A search among crystals of space group P-6m2 for a given mean nearest-neighbour distance

This section reports on a search among 11 crystals of space group P-6m2 for one with a mean nearest-neighbour distance of 2.02 Å, with a tolerance of 0.03 Å. Each candidate is calculated in turn with r2SCAN+D3(BJ)-ATM in the unnamed plane-wave code. For all candidates the mean atomic mass is available in advance. The values are as follows.

| candidate | mean atomic mass (u) |
|---|---|
| GaInS2 | 62.2 |
| In2SeS | 85.2 |
| Cu2AgSn | 88.4 |
| NbMoS4 | 52.8 |
| Na2LiCuTe2 | 61.9 |
| MgIn2SnO6 | 46.9 |
| GaInTe2 | 109.9 |
| KCaCO3F | 22.6 |
| GaInSe2 | 85.6 |
| KSrCO3F | 29.4 |
| ZnIn2SnO6 | 51.0 |

The choice among the candidates draws on earlier results for crystals of space group P-6m2, in which those with a higher mean atomic mass mostly also have a larger mean nearest-neighbour distance.

The search started from Na2LiCuTe2, for which the calculated mean nearest-neighbour distance is 2.82 Å.

The last result is too high, so a crystal with a lower mean atomic mass was taken next: KSrCO3F, with a mean atomic mass of 29.4 u. It gave 1.82 Å.

Because the result is too low, a candidate with a higher mean atomic mass followed, namely MgIn2SnO6 with 46.9 u. The calculated value is 2.02 Å.

This identifies the crystal sought, and no further candidates need to be examined.